The question is at which biaxial strain in the (0001) plane the mean nearest-neighbour distance of YSc2In3N6 (P3m1) reaches 2.2904 Å, within 0.0020 Å. Calculations with PBEsol in VASP answer it. Runs are available only at -1, 0, +1 and +2 %.

Run one is at 0 % and gives 2.3032 Å.

The last result was too high. The next setting was chosen on the side indicated by a known effect. That effect is that stretching a crystal usually moves its atoms apart. With -1 %, the value is 2.2917 Å.

The search finished after two runs. The last result is within the tolerance.